This section determines the pressure that gives Ta4VC5 (C2/m) a density of 13.10 g/cm³, within 0.02 g/cm³, from PBE calculations in VASP. The available settings are limited to 0, 3, 6 and 9 GPa.

Our starting point is 0 GPa, with a result of 12.74 g/cm³. So far the result is too low. From physics, pressure raises the density. This points to 6 GPa, and the run gives 12.98 g/cm³.

A linear estimate from the last two runs places the target near 9.0 GPa. We run the closest available setting, 9 GPa, and obtain 13.10 g/cm³. The result meets the target of 13.10 g/cm³ within the tolerance, so the search stops after three runs.